### Searching among crystals of two elements for a given density

Which of 12 crystals of two elements has a density of 10.14 g/cm³, within 0.30 g/cm³? To find out, the density is calculated with BEEF-vdW in VASP for one candidate at a time.

As a guide, the known mean atomic mass of each candidate is collected in the table that follows.

```
candidate     structure  mean atomic mass (u)
NbRh             P4/mmm                 97.91
Au2Pb       cubic Laves                200.38
In2Au      antifluorite                142.20
Mg3Sb2            P-3m1                 63.29
SnS2          CdI2 type                 60.94
ScF3          ReO3 type                 25.49
HfS2          CdI2 type                 80.87
TaS2          CdI2 type                 81.69
CdS           rock salt                 72.23
Cu2O              Pn-3m                 47.70
AlRu          CsCl type                 64.03
SnO2             rutile                 50.24
```

Among crystals of two elements, a higher mean atomic mass has mostly gone together with a higher density in earlier results, and the search makes use of this.

1. Calculated first, SnO2 has a density of 6.57 g/cm³.
2. This is too low, so a crystal with a higher mean atomic mass comes next: NbRh, with 97.91 u. It gives 10.17 g/cm³.

Since this falls within the tolerance, the search is complete and this crystal is the answer.